A target density of states near the Fermi level among crystals that contain titanium

Which of 9 crystals that contain titanium has a density of states near the Fermi level of 0.115 states/eV per atom, within 0.020 states/eV per atom? The density of states near the Fermi level is calculated with rSCAN in Quantum ESPRESSO, one candidate at a time. The atomic positions and cells come from an earlier relaxation with PBE. We already know the mean atomic mass of all candidates. Here it is:

| candidate | mean atomic mass (u) |
|---|---|
| TiNi3Ru3W (Pmm2) | 89 |
| TiC (rock salt) | 30 |
| TiRh3 (Cu3Au type) | 89 |
| Ti2NbVSi4 (Pmmm) | 44 |
| TiAgRu2 (Heusler) | 89 |
| TiZn3 (Cu3Au type) | 61 |
| TiSi (Cmmm) | 38 |
| TiTa (Cmmm) | 114 |
| TiCo (CsCl type) | 53 |

The choice of candidates draws on a trend seen in crystals that contain titanium. There, a higher mean atomic mass mostly goes with a higher density of states near the Fermi level. The search opens with TiAgRu2. Its density of states near the Fermi level is 1.030 states/eV per atom. The result is too high. The next pick is TiC, with a lower mean atomic mass of 30 u. It returns 0.129 states/eV per atom. That result is close enough to the target of 0.115 states/eV per atom. The search ends with this crystal.